# Selecting a crystal by its effective electron mass from among crystals that contain oxygen

Among 15 crystals that contain oxygen, one is sought with an effective electron mass of 0.510 mₑ, within 0.050 mₑ. Since each effective electron mass must be calculated with PBE+U in SIESTA 5.4.2, the candidates are taken one by one. The calculations use structures that had previously been relaxed with PBE. The table below lists the minimum direct gap of every candidate, taken from earlier calculations.

```
candidate          structure  minimum direct gap (eV)
Ca2TiSnO6               Pmm2                     3.08
ZrGeO4                Pmn2_1                     1.59
Si2CO6                  C222                     6.22
SnO2                P4_2/nmc                     0.70
MgTiO3      cubic perovskite                     2.26
ZrTiPb2O6               Amm2                     2.28
TiWO5                     Cc                     2.09
Sr2CaTi2O7              I4mm                     2.71
ZrTi2Pb3O9              Cmm2                     2.93
TiGeO4                Pmn2_1                     1.75
Sr2CaZr2O7              I4mm                     3.37
MgTiO3                  C2/m                     4.12
HfSnPb2O6               Pmm2                     2.04
GeSnO4                Pmn2_1                     0.43
Zn2GeSnO6                 R3                     1.79
```

Among crystals that contain oxygen, a larger minimum direct gap has mostly been found together with a larger effective electron mass in earlier results. The search makes use of this.

We begin with GeSnO4, which gives 0.154 mₑ. This is too low, so a crystal with a larger minimum direct gap is chosen next: TiGeO4, with a minimum direct gap of 1.75 eV. It gives 0.504 mₑ. This agrees with the target of 0.510 mₑ within the tolerance, which identifies the crystal sought after two runs.